Finding the strain along [100] under uniaxial stress that gives Ti4Si3Ge (P2/m) a chosen density

Using SIESTA 5.4.2 with WC, runs at several values of the strain along [100] under uniaxial stress are made until the density of Ti4Si3Ge (P2/m) is within 0.006 g/cm³ of 4.909 g/cm³. Runs are available only at the following settings: 0, +1.5, +3 and +4.5 %.

The search starts at +4.5 %, which gives 4.799 g/cm³.

The value so far is too low. Since stretching a crystal usually lowers its density, the next setting to try is +3 %, and it gives 4.837 g/cm³.

Drawing a straight line through the last two results puts the target near +0.2 %. The closest setting on offer is 0 %, and it gives 4.912 g/cm³.

This result is close enough to the target of 4.909 g/cm³, and the search stops after three runs.

For reference, here are all the runs described above, in the order they were carried out.

```
strain (%)  density (g/cm³)
4.5                   4.799
3                     4.837
0                     4.912
```